Task: find the pressure that gives GaAs (NiAs type) a volume per atom of 17.4 Å³, within 0.1 Å³. The answer comes from SevenNet-l3i5 calculations done in SevenNet 0.13.0. The search is limited to the settings 0, 4, 8 and 12 GPa, since runs are possible there and nowhere else.

At 0 GPa, the first value is 19.9 Å³.

So far the result is too high. It is known that pressure lowers the volume per atom. This points to 4 GPa as the next setting, which gives 18.8 Å³.

Drawing a straight line through the last two results puts the target near 9.1 GPa. The next run is at 8 GPa, the nearest setting available, and gives 18.0 Å³.

A straight line through the last two runs reaches the target at about 11.0 GPa. The nearest available setting is 12 GPa, which gives 17.4 Å³.

That meets the target within the tolerance, so the search finishes with four runs.